The question here is what share of Zn replaced by Hg brings the shear modulus of ZnSe (wurtzite) to 20.15 GPa, to within 0.70 GPa. Calculations with MACE-MPA-0 in MACE 0.3.16 answer it. Calculations were possible at 0, 25, 50, 75 and 100 %, and at no other settings.

Starting at 100 % gives 12.58 GPa.

First run: an extreme setting, and the value is too low. There is nothing further out in that direction, so the search moves the other way. 75 % gives 13.80 GPa.

The value is closer but not there yet, so 50 % is next. It gives 16.71 GPa.

Drawing a straight line through the last two results puts the target near 20 %. I ran the nearest setting, 25 %, and got 20.01 GPa.

Good enough. The search ends here, after four runs in total.